### Tuning the mean nearest-neighbour distance of ZnHg3TeSe2S (Pm) by biaxial strain in the (001) plane

I wanted to know at which biaxial strain in the (001) plane the mean nearest-neighbour distance of ZnHg3TeSe2S (Pm) reaches 2.574 Å, within 0.002 Å. I answered this with calculations using AM05 in SIESTA. The answer has to come from runs at -2, -1, 0, +1 and +2 %, as I cannot run at any other setting.

A first calculation at -2 % gives 2.551 Å. The current value is too low. From physics, stretching a crystal usually moves its atoms apart. The next setting is therefore 0 %, and there the value is 2.568 Å. The linear estimate from the last two runs is about +0.7 %. I used +1 %, the nearest setting available, and it gives 2.577 Å. Neither 0 % nor +1 % gives a result within the tolerance, although 2.574 Å lies between the two, and no setting lies between them. I report +1 % as the closest, at 2.577 Å. A straight line through both results meets 2.574 Å at about +0.7 %.